**GaInSe2 (single layer): adjusting strain along a shortest lattice vector under uniaxial stress to reach a required band gap**

We seek the strain along a shortest lattice vector under uniaxial stress for which the calculated band gap of GaInSe2 (single layer) equals 2.498 eV within 0.010 eV. All runs use HSE06@PBE in GPAW. The structures were not relaxed with the method used here but were obtained earlier with PBEsol. The admissible settings are -1, 0, +1 and +2 %, and no values between them are computed.

A first calculation at 0 % gives 2.444 eV. This is too low. One run does not show which direction to take, so a second run is made at +1 %, giving 2.362 eV. A linear estimate gives about −0.7 %. The next run uses the nearest available setting, −1 %, and yields 2.494 eV. This meets the target of 2.498 eV within the tolerance. The search is complete.